Protocol: setting the mean nearest-neighbour distance of ReMoO6 (P4mm) through the strain along [001] under uniaxial stress

The aim of this experiment is to find the strain along [001] under uniaxial stress at which ReMoO6 (P4mm) has a mean nearest-neighbour distance of 1.8250 Å, with a tolerance of 0.0030 Å. The runs use PET-OMat-S in UPET 0.3.1. Calculations are available only at the following settings: -1, 0, +1 and +2 %.

Run 1 is made at +1 %. It gives 1.8355 Å.

This is too high. One run does not show which way to move, so a second run is made at +2 %. It gives 1.8261 Å.

With this the target of 1.8250 Å is met within the tolerance, and the search is complete.